### Search among crystals of space group P-3m1 for a target elastic constant C11

Among 13 crystals of space group P-3m1, the search looks for an elastic constant C11 of 165.91 GPa, allowing 6.00 GPa. Each candidate is calculated separately with WC in SIESTA. Previous calculations provide the following formation energy for the candidates.

```
candidate  formation energy (eV/atom)
CuPtSn2                        -0.273
GeSn                            0.119
HgPb2Te3                       -0.290
ScInCu2O4                      -1.854
CsLi3S2                        -1.069
Mg3SO2                         -2.202
Pb3Te2S                        -0.466
YIn2N3                         -0.713
CdPb2Te3                       -0.345
Cd2PbSe2S                      -0.570
Mg3SeO2                        -2.024
Sn3Te2S                        -0.384
KTiS2                          -1.573
```

The choice of the next candidate follows a trend from earlier results for crystals of space group P-3m1: where the formation energy is higher, the elastic constant C11 is mostly lower.

For HgPb2Te3, the first candidate, the elastic constant C11 is 67.89 GPa.

This is too low, so the next candidate has a lower formation energy: KTiS2, with -1.573 eV/atom. It gives 113.23 GPa.

Too low. A crystal with a lower formation energy is chosen, Mg3SeO2 (-2.024 eV/atom), and gives 165.00 GPa.

This crystal is the one sought, and the search stops after three runs.